A crystal with an effective electron mass of 0.90 mₑ, within 0.03 mₑ, is sought among 14 crystals of space group Fd-3m. One candidate at a time is calculated with PBE in GPAW. Earlier calculations provide the band gap for every candidate. The following table collects these values.

```
candidate,band gap (eV)
Zr3N4,0.606
Nb2Pb2O7,1.066
Sr2Ta2O7,1.659
NaBiSe2,1.372
SiO2,5.314
Ca2Ta2O7,2.314
SrSnSe2,1.480
Ta2Pb2O7,1.628
Hf3N4,0.941
Si3N4,3.326
TiO2,3.264
Ta2Zn2O7,1.650
HfS2,0.665
Pb2SeS,0.398
```

For crystals of space group Fd-3m, earlier results link the band gap to the effective electron mass. Those with a larger band gap mostly have a larger effective electron mass. The search makes use of this trend. The first candidate is Ta2Pb2O7, with an effective electron mass of 1.03 mₑ. The value lies above the target. The next choice is Nb2Pb2O7, with a smaller band gap of 1.066 eV. It gives 0.91 mₑ. The crystal therefore meets the target. No further candidates were examined.